# Screening crystals of space group P3m1 for a target elastic constant C13

We search 11 crystals of space group P3m1 for one with an elastic constant C13 of 105.00 GPa to within 7.00 GPa, computing each candidate in turn with MACE-MPA-0 in MACE.

The candidates and their mean nearest-neighbour distance, as obtained in earlier calculations, are:

\begin{tabular}{lr}
\hline
candidate & mean nearest-neighbour distance (Å) \\
\hline
In6As5N & 2.55 \\
NbMoN & 2.13 \\
TiTaCo & 2.58 \\
Ni2Pt2RuSi4 & 2.36 \\
CoNiRu2 & 2.53 \\
CrMoCN & 2.08 \\
GaInBiP & 2.63 \\
Ta3Nb4WC4 & 2.18 \\
Co5Pd3SiGe3 & 2.42 \\
Zn2Hg2SeS3 & 2.47 \\
CeScO3 & 2.19 \\
\hline
\end{tabular}

The choice of the next candidate follows a trend seen in earlier results for crystals of space group P3m1: a larger mean nearest-neighbour distance mostly accompanies a lower elastic constant C13.

1. We start with CrMoCN, which gives 258.94 GPa.
2. To lower the result, the search moves to a larger mean nearest-neighbour distance with Zn2Hg2SeS3 (2.47 Å), which gives 35.45 GPa.
3. Linear estimation gives a mean nearest-neighbour distance of about 2.35 Å for the target. Among the candidates left, Ni2Pt2RuSi4 lies nearest at 2.36 Å, and its result is 108.80 GPa.

After three runs, this crystal is identified as the one sought.